Which of 11 bismuth-doped crystals has a change in volume per atom of 4.0 %, within 0.2 %? The change in volume per atom is calculated with SevenNet-0 in SevenNet, one candidate at a time. The following values of distance to the site's neighbours come from earlier calculations on the candidates.

| candidate | crystal structure | defect | mean distance to neighbours (Å) |
|---|---|---|---|
| Si2Ge3Sn | P3m1 | Bi-doped, cell of 24 atoms | 2.71 |
| Cd3TeSeS | P3m1 | Bi-doped, −1.5% biaxial strain in the (0001) plane, cell of 24 atoms | 2.80 |
| ZnHgTeSe | R3m | Bi-doped, cell of 28 atoms | 2.81 |
| Mg2Si | antifluorite | Bi-doped, cell of 48 atoms | 2.99 |
| Zr2Hf2C3N | R-3m | Bi-doped, cell of 32 atoms | 2.50 |
| Si3Ge4Pb | Amm2 | Bi-doped, cell of 32 atoms | 2.74 |
| Sr2TiSnO6 | I4/m | Bi-doped, cell of 40 atoms | 2.20 |
| Ag2PdO2 | Immm | Bi-doped, cell of 35 atoms | 2.37 |
| Mg2HgSeS2 | P3m1 | Bi-doped, cell of 24 atoms | 2.79 |
| Li2NbOsO6 | R-3 | Bi-doped, cell of 40 atoms | 2.28 |
| PtRhO4 | Cmmm | Bi-doped, cell of 24 atoms | 2.17 |

Earlier data on bismuth-doped crystals show that the change in volume per atom is mostly smaller where the distance to the site's neighbours is larger. This holds for bismuth-doped crystals and directs the search.

1. First, Bi-doped Si2Ge3Sn is calculated: 3.4 %.
2. The target lies above this value, so Bi-doped Zr2Hf2C3N, at a smaller distance to the site's neighbours of 2.50 Å, is calculated next: 2.4 %.
3. Contrary to the rule, Bi-doped Zr2Hf2C3N leads away from the target. The distance to the site's neighbours alone does not decide the outcome, and the search continues. With the value too low, the next candidate is Bi-doped Sr2TiSnO6, with a smaller distance to the site's neighbours (2.20 Å). It yields 4.0 %.

This crystal meets the target of 4.0 %, so the search stops here.